## Matching a wanted minimum direct gap within a set of crystals that contain calcium

The target is a minimum direct gap of 5.38 eV, within 0.20 eV, and the candidates are 12 crystals that contain calcium. Calculations with PBE in VASP are run for one of them at a time.

Before choosing, we list the formation energy of each candidate, which earlier calculations have already provided.

```
candidate,formation energy (eV/atom)
CaGaSnH (P3m1),-0.3734
CaPbTe2 (P4/mmm),-1.0268
CaHfTa2O8 (P2),-3.1355
CaZrO3 (R-3),-3.3234
CaZn2As2 (P-3m1),-0.6534
CaTiSnPbO6 (F-43m),-2.2229
BaCaTi2O6 (Fm-3m),-3.0748
Ca3BeF8 (Cmmm),-3.4640
CaMg2HgS4 (R3m),-1.1830
BaCaYSbO6 (F-43m),-2.6001
Ca2MgZn2O5 (R3m),-2.1374
Ca2Br2O (Cmmm),-2.2483
```

In earlier results for crystals that contain calcium, the formation energy and the minimum direct gap mostly move in opposite directions: a higher formation energy tends to come with a smaller minimum direct gap. This informs which candidate we take.

Our first choice is Ca2Br2O. The result is 3.41 eV. The result falls short of the target. Next comes Ca3BeF8, with a lower formation energy of -3.4640 eV/atom, and it gives 5.42 eV. The search is complete after two runs, since this crystal meets the requirement.